For Ge2Pb5C3 (P3m1) we seek the pressure that brings its mean nearest-neighbour distance to 2.475 Å, allowing a tolerance of 0.003 Å. The calculations are run with rev-vdW-DF2 in CP2K 2026.2. It should be borne in mind that the computations are limited to 0, 1.5, 3 and 4.5 GPa.

A first calculation at 0 GPa yields 2.527 Å. It is known that pressure usually brings the atoms closer together. With the present result too high, that points us towards 1.5 GPa, and the calculation there gives 2.508 Å. The straight line through the last pair of points crosses the target at about 4.1 GPa, so the next run is at 4.5 GPa, the nearest setting. It yields 2.476 Å. This lies within the tolerance, so we are finished after three runs.